The exercise asked which of 8 crystals that contain tantalum had a mean nearest-neighbour distance of 2.85 Å, within 0.02 Å. The mean nearest-neighbour distance was calculated with BEEF-vdW in VASP, one candidate at a time.

We already had the mean atomic mass for all candidates, as shown in the table.

| candidate | structure | mean atomic mass (u) |
|---|---|---|
| TiTaSi4 | F222 | 56.9 |
| TiTaRu2 | Heusler | 107.7 |
| TaWGe | P4/nmm | 145.8 |
| Ta3VO10 | P1 | 53.8 |
| Ta4Nb | I4/m | 163.3 |
| ScTaPb2O6 | Fm-3m | 73.6 |
| TaNb2Al7Ni2 | Cm | 56.1 |
| TaV3C4 | Pm-3m | 47.7 |

The choice was guided by earlier results for crystals that contain tantalum: among them, a higher mean atomic mass mostly came with a larger mean nearest-neighbour distance.

1. We began with TaNb2Al7Ni2 and obtained 2.67 Å.
2. The value lay below the target, so the search moved to a higher mean atomic mass. For ScTaPb2O6, with 73.6 u, the calculation gave 2.19 Å.
3. The result for ScTaPb2O6 moved away from the target, against the rule of thumb, so mean atomic mass was not all that counted. The search went on. Since the value was below the target, the search moved to a higher mean atomic mass with Ta4Nb, at 163.3 u, which gave 2.86 Å.

This crystal fell within the tolerance, so the search was complete after three runs.